Which of 11 crystals that contain titanium has an elastic constant C33 of 318.5 GPa, within 10.0 GPa? We calculate the elastic constant C33 with PET-OMat-S in UPET 0.3.1, one candidate at a time.

Before we start, it helps to look at the volume per atom of each candidate, which is known from earlier calculations.

```
candidate,volume per atom (Å³)
ScTiN2 (P4/mmm),10.53
Ti3Rh2Mo (P4/mmm),15.23
TiMn2Ga5 (I4/mmm),14.64
SrTiGa4 (P6/mmm),20.95
Ti3SeS2 (P-6m2),15.70
Ti2V2SiGe (P4mm),14.89
TiCoN2 (P3m1),9.90
ZrTi4N5 (I4/m),10.19
Ti2TaCo8Mo (P3m1),12.24
TiAs (P6_3/mmc),17.46
TiMo2N3 (P-6m2),9.98
```

A useful pattern from earlier results: among crystals that contain titanium, a larger volume per atom mostly comes with a lower elastic constant C33. We will use this as a guide. To begin, we take Ti3SeS2, which gives 298.2 GPa. Too low. The next candidate should have a smaller volume per atom, so we take Ti3Rh2Mo, at 15.23 Å³, and get 320.0 GPa. This is within the tolerance of the target, so this crystal is the one we were looking for.